Identifying a crystal with the required density among crystals that contain sulfur

The aim is to identify which of 15 crystals that contain sulfur has a density of 7.09 g/cm³, within 0.20 g/cm³. The density is calculated for one candidate at a time, using PBE+D3(BJ) in GPAW.

Each candidate is listed below together with its mean atomic mass, which is already known.

```
candidate         mean atomic mass (u)
TaPtS4 (P2/m)                     84.0
Hf5Se8S2 (P3m1)                  105.9
As2Te2S (C2/m)                    87.4
VSn2S6 (P-3m1)                    53.4
TaWSe3S (P3m1)                   105.6
WMo3Se2S6 (Pm)                    68.5
W2Se3S (P2/m)                    106.1
TaPtSe2S2 (C2/m)                  99.7
W3MoS8 (Pm)                       75.3
ZrS3 (P2_1/m)                     46.9
GaTlSeS (R3m)                     96.3
In2SeS (P3m1)                     85.2
Hf4Te3S5 (Pm)                    104.8
ReW3Se4S4 (P3m1)                  98.5
Nb3SnS8 (R3m)                     54.5
```

Previous calculations on crystals that contain sulfur show a tendency for the density to be higher when the mean atomic mass is higher. This tendency informs the choice of the next candidate.

In2SeS is taken as the first candidate. The calculated density is 5.12 g/cm³. As the result is too low, a candidate with a higher mean atomic mass is taken next. For Hf5Se8S2 (105.9 u), the calculation gives 7.43 g/cm³. On a linear estimate from the last two results, the target corresponds to a mean atomic mass of about 102.9 u. The candidate nearest to this is Hf4Te3S5, at 104.8 u, and the calculation gives 7.06 g/cm³. This crystal is therefore the one sought, and the search ends after three runs.